A hunt through crystals of space group P3m1 that contain selenium for a given volume per atom

Among 8 crystals of space group P3m1 that contain selenium, we search for one with a volume per atom of 22.05 Å³, within 0.30 Å³, calculating each candidate in turn with PBEsol in the unnamed plane-wave code.

The following table gives the known mean atomic mass of each candidate.

```
candidate     mean atomic mass (u)
GaAgSe2                         84
MgCd5Te4Se2                    105
Hg4TeSe3                       146
Zn4TeSe3                        78
Cd4TeSe3                       102
Zn2Pb2TeSe2S                   108
Zn2BeTeSe2                      71
Mg3Cd3SeS5                      54
```

For crystals of space group P3m1 that contain selenium, earlier results link the two properties: where the mean atomic mass is higher, the volume per atom is mostly larger too. That pattern steers the search.

The first candidate is Zn4TeSe3, and its volume per atom comes out at 23.72 Å³. To bring the value down, we try Zn2BeTeSe2, with a mean atomic mass of 71 u, which is lower. It returns 22.21 Å³. This is the crystal the search is after, found after two runs.